This search concerned the shear strain between [001] and [110] needed for SiPbO3 (cubic perovskite) to reach a mean nearest-neighbour distance of 1.9908 Å, within 0.0006 Å. The mean nearest-neighbour distance was calculated with r2SCAN+D3(BJ), using VASP. Runs could be performed only at 0, +2.25, +4.5 and +6.75 %.

The first value obtained, at 0 %, was 1.9953 Å.

Since the first run was at the limit of the range and gave too high a value, every remaining candidate lay on one side of it. The following run used +2.25 % and returned 1.9912 Å. The search was therefore finished, having reached 1.9908 Å within the tolerance.